Searching crystals of three elements for a target minimum direct gap

We screened 9 crystals of three elements for a minimum direct gap of 1.468 eV, within 0.100 eV, by calculating one candidate at a time with RPBE in SIESTA 5.4.2.

The mean nearest-neighbour distance of each candidate, known from earlier calculations, is listed below.

```json
[
  {"candidate": "In4AsP3", "structure": "P-43m", "mean nearest-neighbour distance (Å)": 2.631},
  {"candidate": "KSbO2", "structure": "R-3m", "mean nearest-neighbour distance (Å)": 2.536},
  {"candidate": "Mg2HgS3", "structure": "P6_3mc", "mean nearest-neighbour distance (Å)": 2.523},
  {"candidate": "LaAlO3", "structure": "cubic perovskite", "mean nearest-neighbour distance (Å)": 2.077},
  {"candidate": "Na3Li3P2", "structure": "P3m1", "mean nearest-neighbour distance (Å)": 2.731},
  {"candidate": "GaInO3", "structure": "R32", "mean nearest-neighbour distance (Å)": 2.087},
  {"candidate": "LiTaO3", "structure": "R3c", "mean nearest-neighbour distance (Å)": 1.965},
  {"candidate": "PbTiO3", "structure": "cubic perovskite", "mean nearest-neighbour distance (Å)": 2.164},
  {"candidate": "TiWO5", "structure": "Pmn2_1", "mean nearest-neighbour distance (Å)": 1.812}
]
```

Previous results on crystals of three elements showed the mean nearest-neighbour distance and the minimum direct gap mostly moving in opposite directions, those with a larger mean nearest-neighbour distance having a smaller minimum direct gap. This guided the search. First, 1.703 eV was obtained for PbTiO3. The value lay above the target, and the search moved to a larger mean nearest-neighbour distance. The candidate Mg2HgS3, with a mean nearest-neighbour distance of 2.523 Å, gave 1.390 eV. This crystal was therefore identified as the one sought, and the search ended after two runs.